The aim here is to find the pressure that gives LaScSi2O7 (C2) a mean nearest-neighbour distance of 1.7201 Å, within 0.0010 Å. All runs use PBEsol, in VASP 6.6.1. Runs are available only at 0, 4, 8, 12 and 16 GPa.

The first run, at 0 GPa, gives 1.7385 Å.

So far the value is too high. It is known that pressure usually brings the atoms closer together. The search therefore moves to 8 GPa, which gives 1.7202 Å. This is within the tolerance. The search ends here.